### Volume per atom of Mn6Fe3Si2Ge (P-3m1) as a function of biaxial strain in the (0001) plane

Goal: find the biaxial strain in the (0001) plane at which the volume per atom of Mn6Fe3Si2Ge (P-3m1) equals 11.18 Å³ to within 0.02 Å³. Method: MACE-MPA-0 calculations in MACE 0.3.16. Only the following settings can be used in a run: -2.25, -1.5, -0.75 and 0 %.

We start at 0 %. The result is 11.46 Å³.

At this point the result is too high. It is known that stretching a crystal usually gives it more volume. Applying this, the next setting is −0.75 %, and the run gives 11.31 Å³.

A straight line through the last two runs reaches the target at about −1.40 %. The nearest available setting is −1.5 %, and it gives 11.17 Å³.

The result meets the target of 11.18 Å³ within the tolerance. The search stops here.